## Tuning the mean nearest-neighbour distance of AlGa3Sb4 (Cm) through the biaxial strain in the (001) plane

To find the biaxial strain in the (001) plane for which the mean nearest-neighbour distance of AlGa3Sb4 (Cm) equals 2.6572 Å within 0.0020 Å, we run a series of PBEsol calculations in GPAW. The calculations are limited to a fixed set of settings, namely -1.2, 0, +1.2 and +2.4 %.

At 0 %, the starting point, the result is 2.6479 Å.

It is well established that stretching a crystal usually moves its atoms apart. With the current value too low, the sensible next choice is +1.2 %, and it yields 2.6570 Å.

The result falls within the tolerance, which completes the search in two runs.